I want to find which of 9 crystals of space group P-43m has a mean nearest-neighbour distance of 2.26 Å, within 0.02 Å. I calculate the mean nearest-neighbour distance for one candidate at a time with PBEsol in GPAW.

The mean atomic mass is already known for every candidate and is listed below.

| candidate | mean atomic mass (u) |
|---|---|
| AlB3N4 | 14.43 |
| KMnCu3S4 | 45.88 |
| Ti3SiGe4 | 57.78 |
| In4As3P | 89.38 |
| AlB3As4 | 44.89 |
| Si3PbC4 | 42.44 |
| Al3BAs4 | 48.93 |
| AlB3P4 | 22.91 |
| Cu3Sb2P4 | 62.01 |

For crystals of space group P-43m, earlier results suggest that when the mean atomic mass is higher, the mean nearest-neighbour distance is mostly larger as well. That guides my next pick.

First run: Si3PbC4, with a mean nearest-neighbour distance of 1.96 Å.

The result is below the target, so I picked Ti3SiGe4, with a higher mean atomic mass of 57.78 u. Result: 2.45 Å.

The linear estimate from the last two results is a mean atomic mass of about 51.83 u. The closest remaining candidate is Al3BAs4, at 48.93 u, which gives 2.26 Å.

Good enough: this crystal meets the target, and it took three runs.